**How the share of Cl replaced by I can bring CsSrCl3 (P1) to a wanted formation energy**

To find out at which share of Cl replaced by I the formation energy of CsSrCl3 (P1) equals -2.35 eV/atom to within 0.03 eV/atom, a series of PBE calculations was run in GPAW 26.7.0. Only the settings 0, 33.3, 66.7 and 100 % were available for the runs.

The search begins at 33.3 %, where the result is -2.17 eV/atom. Because the value is too high and the direction is not yet known, the next run was made at 0 %, and it gives -2.35 eV/atom. This is close enough to the target of -2.35 eV/atom, so the search ended after two runs.